## Finding the pressure that gives TaNb2VO10 (Pm) the lattice parameter b we want

Our task is to find the pressure at which TaNb2VO10 (Pm) has a lattice parameter b of 3.631 Å, within 0.007 Å. We shall do this by running r2SCAN calculations in VASP. Each calculation has to use one of the settings listed here: 0, 1.5, 3, 4.5 and 6 GPa.

A first run at 0 GPa returns 3.773 Å. With the value currently too high, we can use the fact that pressure usually shortens the lattice parameters. This points us to 3 GPa, which gives 3.688 Å.

A linear estimate from the last two runs points to about 5.0 GPa. The nearest setting we can use is 4.5 GPa, and it gives 3.657 Å. If we draw a straight line through the last two results, it meets the target at roughly 5.8 GPa. We therefore run at 6 GPa, the closest available setting, and get 3.635 Å. The result is close enough to the target value of 3.631 Å, so no further runs are needed.